Take TiRu (CsCl type). We change its pressure until the Grüneisen parameter is 1.669, within 0.005. The calculations are PBEsol, done in VASP 6.6.1. Nothing between the listed points is computed. The available settings are 0, 3, 6 and 9 GPa.

The first run is at 3 GPa. It gives 1.634.

The result is too low. We need a second point to see the trend. At 0 GPa we get 1.671. That meets the target. At 0 GPa the value is 1.671. It took two runs.